A target maximum atomic spin moment among films that contain aluminium

Task: among 12 films that contain aluminium, find one whose maximum atomic spin moment is 3.37 μB, within 0.09 μB. Candidates are computed one after another. We use r2SCAN in VASP. A separate relaxation with PBEsol gave the crystal structures. Earlier calculations give the density of states near the Fermi level of each candidate. The table lists these values.

| candidate | crystal structure | film | DOS within 0.2 eV of the Fermi level (states/eV per atom) |
|---|---|---|---|
| VAl3(100) | I4/mmm | 3.7 Å | 0.6 |
| HfTi6Al(0001) | – | 9 Å, Al at the surface | 1.0 |
| AlFe2B2(100) | Cmmm | 7.2 Å | 0.5 |
| Al2Co(11-20) | CdI2 type | 6.9 Å | 0.6 |
| Mn2AlW(110) | Heusler | 8.3 Å | 0.5 |
| MnAl2Cu(110) | P4/mmm | 7.9 Å | 0.4 |
| MnAlGe(001) | P4/nmm | 17.5 Å | 0.5 |
| VAlO3(0001) | R-3 | 18.2 Å | 0.4 |
| MnAl(101) | P4/mmm | 12.8 Å | 0.6 |
| AlCoCu(110) | half-Heusler | 3.9 Å | 0.6 |
| AlFe3(110) | Fm-3m | 6.0 Å | 0.6 |
| Al2CoRu(110) | P4/mmm | 6.2 Å | 0.7 |

Among films that contain aluminium, a higher density of states near the Fermi level mostly goes with a smaller maximum atomic spin moment. Earlier results show this. We use it to pick the next candidate.

The first calculation is for VAl3(100). It yields 1.81 μB.

The result lies below the target. So we move to a lower density of states near the Fermi level. MnAl2Cu(110), with 0.4 states/eV per atom, gives 3.43 μB.

This crystal is the one we were looking for. The search ends.